A crystal is sought among 12 films with (11-20) faces whose electron affinity lies within 0.08 eV of 3.51 eV. The candidates are calculated in turn with r2SCAN, run in the unnamed plane-wave code.

Earlier calculations give the following values of band gap for the candidates.

<table>
<tr><th>candidate</th><th>crystal structure</th><th>film</th><th>band gap (eV)</th></tr>
<tr><td>MgSe(11-20)</td><td>wurtzite</td><td>10.6 Å</td><td>3.497</td></tr>
<tr><td>AlIn4Sb3As2(11-20)</td><td>R3m</td><td>9.0 Å</td><td>1.135</td></tr>
<tr><td>Zn2Cd3Te3S2(11-20)</td><td>R3m</td><td>6.4 Å</td><td>2.063</td></tr>
<tr><td>ScInN2(11-20)</td><td>R-3m</td><td>11.5 Å</td><td>0.643</td></tr>
<tr><td>Si2Ge3Sn(11-20)</td><td>P3m1</td><td>4.1 Å, H-capped</td><td>2.299</td></tr>
<tr><td>In2PN(11-20)</td><td>P3m1</td><td>7.8 Å</td><td>0.850</td></tr>
<tr><td>Al3SbAs2(11-20)</td><td>P3m1</td><td>6.2 Å</td><td>0.438</td></tr>
<tr><td>ZnAl4As4Se(11-20)</td><td>R3m</td><td>8.0 Å</td><td>1.643</td></tr>
<tr><td>Al2GaP3(11-20)</td><td>P3m1</td><td>5.8 Å</td><td>0.738</td></tr>
<tr><td>GeSn3(11-20)</td><td>P3m1</td><td>4.5 Å, H-capped</td><td>2.530</td></tr>
<tr><td>In2CS(11-20)</td><td>R3m</td><td>11.5 Å</td><td>0.528</td></tr>
<tr><td>Si3Sn(11-20)</td><td>R3m</td><td>10.2 Å, H-capped</td><td>1.208</td></tr>
</table>

For films with (11-20) faces, earlier results suggest that a larger band gap usually comes with a smaller electron affinity, so the choice follows that trend.

The search begins with Si2Ge3Sn(11-20), and the result is 2.82 eV.

The result is below the target. The next candidate should have a smaller band gap, and Si3Sn(11-20) (band gap 1.208 eV) gives 3.51 eV.

The search ends with Si3Sn(11-20), which gives 3.51 eV, close enough to 3.51 eV. This took two runs.